### Finding a desired mean nearest-neighbour distance among crystals of three elements

Target: a mean nearest-neighbour distance of 2.57 Å, within 0.04 Å. Candidates: 11 crystals of three elements. Method: MACE-MPA-0 in MACE 0.3.16, one candidate per run. The mean atomic mass is known for every candidate. It is listed below.

| candidate | mean atomic mass (u) |
|---|---|
| LiMnAs (P4/nmm) | 45.6 |
| Ti2Co3Pt3 (R-3m) | 107.2 |
| B2SbP (P-4m2) | 43.6 |
| LiMg3Au2 (P-3m1) | 79.0 |
| MgAs2O6 (C2/m) | 30.0 |
| MgSnO2 (R3m) | 43.8 |
| LuMn4Al8 (I4/mmm) | 47.0 |
| Li8GeO6 (P6_3cm) | 14.9 |
| MgZnO2 (P-6m2) | 30.4 |
| SiGe2C (Cm) | 46.3 |
| HgSnSe2 (R-3m) | 119.3 |

Among crystals of three elements, those with a higher mean atomic mass mostly have a larger mean nearest-neighbour distance, according to earlier results. The search uses this trend. The first candidate is B2SbP. Its mean nearest-neighbour distance comes out at 2.08 Å. Since the value is too low, we try LiMg3Au2. Its mean atomic mass of 79.0 u is higher. The result is 2.80 Å. Since the value is too high, we try LuMn4Al8. Its mean atomic mass of 47.0 u is lower. The result is 2.60 Å. LuMn4Al8 gives 2.60 Å and so meets the target of 2.57 Å after three runs.